In this protocol the band gap of 9 crystals that contain nitrogen is calculated one crystal after the other with SCAN0 in VASP 6.6.1 until one of them reaches 4.05 eV within 0.10 eV. The structures used here were not relaxed in the present calculations but had previously been relaxed with r2SCAN. For every candidate the mean atomic mass is known in advance, and it is given in the table below.

| candidate | mean atomic mass (u) |
|---|---|
| LiMgN (half-Heusler) | 15.08 |
| NaCN (Pmmn) | 16.34 |
| CuCSN (P6_3mc) | 30.41 |
| Na4PC4N3 (Fmm2) | 17.75 |
| GaN (wurtzite) | 41.87 |
| GaAlN2 (Cm) | 31.18 |
| AlN (wurtzite) | 20.49 |
| Na2PC2N (Pmm2) | 19.16 |
| Na4P3C4N (Fmm2) | 20.58 |

Among crystals that contain nitrogen, a higher mean atomic mass has in earlier results mostly gone together with a smaller band gap. The search uses this to decide which candidate to try.

The first candidate is Na4P3C4N, for which the band gap comes out as 4.48 eV. This is too high, so the next candidate should have a higher mean atomic mass. We choose CuCSN, whose mean atomic mass is 30.41 u, and obtain 4.14 eV. This crystal thus meets the target within the tolerance, which concludes the search after two runs.